## Which of the crystals that contain vanadium has the wanted degree of spin polarisation near the Fermi level

The goal is a degree of spin polarisation near the Fermi level of 22.13 %, with a tolerance of 3.00 %, among 13 crystals that contain vanadium. We work through them one by one with PBE calculations in Quantum ESPRESSO. Before these calculations, the crystal structures had already been relaxed with PBEsol.

We start with the mean atomic mass, which is known for all of them.

| candidate | mean atomic mass (u) |
|---|---|
| ZrVIrSi2 (I-4m2) | 78.1 |
| VCrO4 (Cmmm) | 27.8 |
| NbVO4 (P-4m2) | 34.6 |
| VPt4Si3 (Pm) | 114.4 |
| TiVFe2 (P4/mmm) | 52.6 |
| Li2HfVO4 (P4/mmm) | 38.4 |
| ZrVTe8 (P422) | 116.3 |
| Zr2VN (P6_3/mmc) | 61.8 |
| VMnS2O2 (Pm) | 33.7 |
| VCo4Ru5 (P4/mmm) | 79.2 |
| VMnAsP (P3m1) | 52.9 |
| VNiAs2 (Pmn2_1) | 64.9 |
| Mg4VN4 (P-43m) | 22.7 |

So for crystals that contain vanadium, the earlier results suggest a rule: when the mean atomic mass is higher, the degree of spin polarisation near the Fermi level is mostly lower. We use that to pick candidates.

Let's begin with TiVFe2. Its degree of spin polarisation near the Fermi level is 59.71 %. The result is above the target, so we pick a crystal with a higher mean atomic mass, namely VCo4Ru5 at 79.2 u, and get 32.68 %. Too high. We go to a higher mean atomic mass and take VPt4Si3, whose mean atomic mass is 114.4 u. That gives 23.86 %. That meets the target of 22.13 % within the tolerance, so this crystal is the answer. The search took three runs.